The question is at which biaxial strain in the (001) plane the mean nearest-neighbour distance of MgAgSb (half-Heusler) reaches 2.7958 Å, within 0.0010 Å. I answer it with PBEsol calculations in VASP. Keep in mind that the setup allows -1.2, 0, +1.2 and +2.4 % and nothing else.

The first result, at +1.2 %, is 2.8098 Å. The value so far is too high. Since stretching a crystal usually moves its atoms apart, I move to 0 %, which gives 2.8021 Å. From the last two runs, a linear estimate gives about −1.0 %. The nearest available setting is −1.2 %, and there I get 2.7959 Å. That is within the tolerance, and the search stops here.